Picking one of the crystals that contain hafnium by its formation energy

Among 11 crystals that contain hafnium, one with a formation energy of -3.31 eV/atom is wanted. Results within 0.10 eV/atom count as a match. The formation energy comes from PBEsol calculations in GPAW, done for one candidate after another. The table below lists the mean nearest-neighbour distance of each candidate. These values come from earlier calculations.

```
candidate            mean nearest-neighbour distance (Å)
SrZrHfPbO6 (F-43m)                                  2.23
Hf3Ti3Al2C4 (P-3m1)                                 2.29
Sr2HfTiO6 (P4/mmm)                                  2.14
HfV2Co2 (I4/mmm)                                    2.40
ZrHfCo4Ge4 (Cmmm)                                   2.41
HfCo6Si2Ge4 (P-6m2)                                 2.39
HfTi2V2Si3 (Pmmm)                                   2.58
ZrHf2TiO8 (P2/m)                                    2.03
HfGeSO2 (P4/mmm)                                    2.29
Hf3Ti5Si8 (Pmm2)                                    2.61
HfSiO4 (P321)                                       1.76
```

Earlier results for crystals that contain hafnium show a trend. Those with a larger mean nearest-neighbour distance mostly have a higher formation energy. We use this to guide the choice.

1. The first candidate is HfTi2V2Si3. Its formation energy comes out as -0.44 eV/atom.
2. The last result is above the target. So I looked for a smaller mean nearest-neighbour distance. ZrHf2TiO8 has a mean nearest-neighbour distance of 2.03 Å and gives -3.37 eV/atom.

The result lies within the tolerance. This crystal is the answer, found after two runs.